### Finding the biaxial strain in the (10-10) plane that gives PtTe (R-3m) a chosen volume per atom

Runs with r2SCAN+D3(BJ) in VASP are used to find the biaxial strain in the (10-10) plane that brings the volume per atom of PtTe (R-3m) to 22.2 Å³, within 0.1 Å³. Calculations are available only at -3.6, -2.4, -1.2 and 0 %.

Starting at 0 %, the value is 22.8 Å³. -1.2 % comes next and gives 22.5 Å³. It was chosen because the value so far is too high and stretching a crystal usually gives it more volume.

Through the last two results, a straight line meets the target at about -2.4 %, so the next run is at -2.4 %. It gives 22.2 Å³. This meets the target of 22.2 Å³ within the tolerance after three runs.